Runs with PBE in Quantum ESPRESSO determine at which strain along [100] under uniaxial stress the volume per atom of ZrTiNb2N4 (C2/m) comes to 10.929 Å³, within 0.008 Å³. The available settings are limited to -1, 0, +1 and +2 %.

The search starts at +1 %, with a result of 10.913 Å³.

So far the result is too low, and because stretching a crystal usually gives it more volume, the search moves to +2 %: 10.955 Å³. The search ends without a match. The results for +1 % and +2 %, which are neighbours, bracket 10.929 Å³, yet both fall outside the tolerance. The closest is +1 % at 10.913 Å³, and linear interpolation puts the target near +1.4 %.